The density of MoN (P6_3mc) as a function of biaxial strain in the (0001) plane

The question considered here is the biaxial strain in the (0001) plane at which MoN (P6_3mc) attains a density of 9.194 g/cm³, with a tolerance of 0.030 g/cm³. Calculations with PBEsol, carried out in Quantum ESPRESSO, are used to answer it. Calculations are available only at -2, -1, 0, +1 and +2 %.

A first calculation at +2 % yields 9.060 g/cm³. Stretching a crystal usually lowers its density, as is known. As the value so far is too low, the search continues with 0 %, which produces 9.310 g/cm³.

A straight line through the last two runs reaches the target at about +0.9 %. The nearest available setting lies at +1 %, where the result is 9.182 g/cm³. This satisfies the tolerance. The search therefore ends, having required three runs in total.

The following table gives all runs in the order in which they were made.

```
strain (%)	density (g/cm³)
2	9.060
0	9.310
1	9.182
```